The band gap of LiBr (wurtzite) should come to 5.36 eV, within 0.02 eV. The question is which thickness of a film with (10-10) faces achieves this. Runs with PBE in CP2K are used to find out. Before these calculations, the structures had been relaxed with PBEsol. Settings are fixed in advance. They are 3.6, 7.2, 10.7 and 14.3 Å, and runs are possible at these only.

The search starts at 14.3 Å. The result is 4.89 eV.
Run one sat at the edge of the available settings. It came out too low. The remaining candidates all lie on one side. Next is 7.2 Å. Its value is 5.03 eV.
Right direction, too small a step. The search continues at 3.6 Å. It gives 5.36 eV.
The result meets the target of 5.36 eV within the tolerance. The search stops after three runs.